For Li2NbBiO6 (R-3), we look for the pressure that gives a lattice parameter a of 5.1568 Å (within 0.0050 Å). Calculations with PBE in the unnamed code will tell us. Runs are possible at 0, 2, 4, 6 and 8 GPa, and at no other setting.

First try: 2 GPa. This gives 5.2373 Å.

We are too high at the moment. Recall that pressure usually shortens the lattice parameters. This points us to 6 GPa, which gives 5.1845 Å.

From a straight line through the last two results, we expect the target near 8.1 GPa. The nearest setting on offer is 8 GPa. There we get 5.1601 Å.

That is within the tolerance, so the search ends.